Here the question is at what pressure the minimum direct gap of MgZnO2 (R3m) comes to 1.781 eV within 0.007 eV, and it is answered by PBE calculations run in FLEUR. Structural relaxation had been carried out separately with PBEsol, prior to the calculations reported here. Runs are restricted to 0, 2, 4 and 8 GPa.

The first run, at 0 GPa, gives 1.722 eV. Here the opening run sat at a limit of the range and came out too low. The search therefore turns to the remaining side, where 4 GPa gives 1.794 eV. Since the results at 0 GPa and 4 GPa bracket the target, 2 GPa is tried next. It gives 1.759 eV. Although 1.781 eV falls between the results for the neighbouring settings 2 GPa and 4 GPa, neither comes within the tolerance. Of the two, 4 GPa is closer, giving 1.794 eV. Interpolating linearly between them places the target at about 3.3 GPa.